Candidates among crystals that contain indium for a required formation energy

The question is which of 11 crystals that contain indium has a formation energy of -0.45 eV/atom, within 0.07 eV/atom. Candidates were calculated one after another with PBE using the unnamed plane-wave code. The mean nearest-neighbour distance of each candidate, as known from earlier calculations, is listed in the following table.

```
candidate	structure	mean nearest-neighbour distance (Å)
AlInO3	I4/mcm	1.9561
Al3In2N5	R-3m	2.1308
Zn4AlInO7	P6_3/mmc	1.9775
Ga5In3Sb8	Pm	2.7235
LiInO	C2/m	2.0318
GaIn5P6	P31m	2.4984
InCuSe2	P6_3/mmc	2.3958
ScAlIn2O4	P-3m1	2.1030
YInB2N4	Cm	1.6853
Ga3InSb2As2	Fmm2	2.5856
In2AsP	C2	2.6117
```

For crystals that contain indium, earlier results indicate that the formation energy is mostly higher where the mean nearest-neighbour distance is larger. This was taken into account when the candidates were chosen.

The first candidate is AlInO3, whose formation energy was calculated as -2.07 eV/atom. As the value fell short of the target, In2AsP, whose mean nearest-neighbour distance is larger at 2.6117 Å, was calculated next and gave -0.24 eV/atom. A straight line through the last two results indicates a mean nearest-neighbour distance near 2.5365 Å. Among those left, GaIn5P6 (2.4984 Å) is nearest and gave -0.26 eV/atom. A crystal with a smaller mean nearest-neighbour distance was needed after this high value, and InCuSe2, at 2.3958 Å, was calculated, giving -0.28 eV/atom. As the value exceeded the target, Al3In2N5, whose mean nearest-neighbour distance is smaller at 2.1308 Å, was calculated next and gave -0.44 eV/atom. With this, the sought crystal was found after five runs in total.